## Search among crystals that contain calcium for a given formation energy

The 16 crystals that contain calcium considered here are calculated one at a time with LAK in VASP 6.6.1, until one gives a formation energy of −3.06 eV/atom within 0.10 eV/atom.

Values of the mean nearest-neighbour distance from earlier calculations are given for each candidate in the table below.

\begin{tabular}{lrr}
\hline
candidate & structure & mean nearest-neighbour distance (Å) \\
\hline
CaZnO2 & R-3m & 2.2589 \\
Ca2WTeO8 & I-4 & 1.9279 \\
CaMgTe4 & P2\_1/c & 2.8970 \\
SrCa2PbO & P4/mmm & 2.7024 \\
Ca2NCl & P-3m1 & 2.5827 \\
Ca2TiSnO6 & Fm-3m & 2.1216 \\
SrCaTi2O6 & Cmcm & 2.0812 \\
Ca2GaSb & Amm2 & 3.0106 \\
K2CaH4 & I4/mmm & 2.3571 \\
CaAg2IN & P4/mmm & 2.5501 \\
Ca2AuN & Heusler & 2.9368 \\
CaS & rock salt & 2.8668 \\
CaHfO3 & cubic perovskite & 2.2142 \\
CaTi2PbO6 & Cmcm & 2.0920 \\
CaHF & half-Heusler & 2.3613 \\
CaSi2 & CdI2 type & 2.6110 \\
\hline
\end{tabular}

Within crystals that contain calcium, earlier work shows that a higher formation energy is mostly found together with a larger mean nearest-neighbour distance, and candidates are chosen accordingly.

The first calculation, for SrCa2PbO, yields −1.63 eV/atom. The result exceeds the target. The next candidate is therefore CaZnO2, whose mean nearest-neighbour distance is smaller at 2.2589 Å, and it yields −2.40 eV/atom. With the result above the target, SrCaTi2O6 follows, having a mean nearest-neighbour distance of 2.0812 Å, which is smaller. Its result is −3.49 eV/atom. A linear estimate from the last two results places the target near a mean nearest-neighbour distance of 2.1513 Å. The closest remaining candidate is Ca2TiSnO6, at 2.1216 Å, which yields −2.92 eV/atom. The value lies above the target, so CaTi2PbO6, whose mean nearest-neighbour distance of 2.0920 Å is smaller, is calculated next, giving −3.05 eV/atom. The result falls within the tolerance of the target, so this is the crystal being sought.